## A search among crystals that contain niobium for a prescribed formation energy

From a pool of 9 crystals that contain niobium, one candidate at a time is calculated with PBE in VASP 6.6.1, with the goal of finding a formation energy of −0.47 eV/atom to within 0.10 eV/atom.

For each candidate, the mean atomic mass is available in advance and is shown below.

```json
[
  {"candidate": "Li3Ta2NbO9", "structure": "P-3m1", "mean atomic mass (u)": 41.3},
  {"candidate": "Li4TaNb3Ge4O20", "structure": "Pm", "mean atomic mass (u)": 34.3},
  {"candidate": "NbAl2Mo3N6", "structure": "P3m1", "mean atomic mass (u)": 43.2},
  {"candidate": "TiNbMn4", "structure": "P-3m1", "mean atomic mass (u)": 60.1},
  {"candidate": "Ti3NbO8", "structure": "C2/m", "mean atomic mass (u)": 30.4},
  {"candidate": "LaNbInC", "structure": "P6_3mc", "mean atomic mass (u)": 89.7},
  {"candidate": "Zr2NbSiO8", "structure": "Cmmm", "mean atomic mass (u)": 36.0},
  {"candidate": "NaNbN2", "structure": "R-3m", "mean atomic mass (u)": 36.0},
  {"candidate": "NbTeO", "structure": "Cmmm", "mean atomic mass (u)": 78.8}
]
```

In the case of crystals that contain niobium, earlier work shows that a higher mean atomic mass is largely associated with a higher formation energy, and the search is steered accordingly. The first candidate, Li4TaNb3Ge4O20, gives a formation energy of −2.28 eV/atom. Since the result lies below the target, the next candidate should have a higher mean atomic mass. The choice is NbTeO (78.8 u), giving −1.22 eV/atom. The result is below the target, so LaNbInC, with a higher mean atomic mass of 89.7 u, is calculated next and gives −0.29 eV/atom. On the basis of the results obtained and the rule guiding the search, the sought crystal is expected to have a mean atomic mass between 78.8 u and 89.7 u. None of the remaining untested candidates falls within this interval, and the search therefore ends without a match after three runs. The closest result was obtained for LaNbInC, at −0.29 eV/atom.